## Controlling the band gap of Sr2ZrHfO6 (P4/mmm) through the pressure

The question is at which pressure the band gap of Sr2ZrHfO6 (P4/mmm) reaches 3.45 eV, within 0.01 eV. Calculations with PBEsol in GPAW provide the answer. Only the settings 0, 2.5, 5 and 10 GPa can be examined, as the runs are restricted to these values.

The search begins at 0 GPa, where the value is 3.42 eV. With the first run placed at one end of the range of settings and its result too low, the remaining candidates all lay on one side, and the following run, at 5 GPa, gave 3.48 eV. According to a linear estimate from the last two runs, the target lies near 2.5 GPa. At 2.5 GPa, the nearest setting available, the calculation yields 3.45 eV. This is close enough to the target of 3.45 eV, and the search ended after three runs.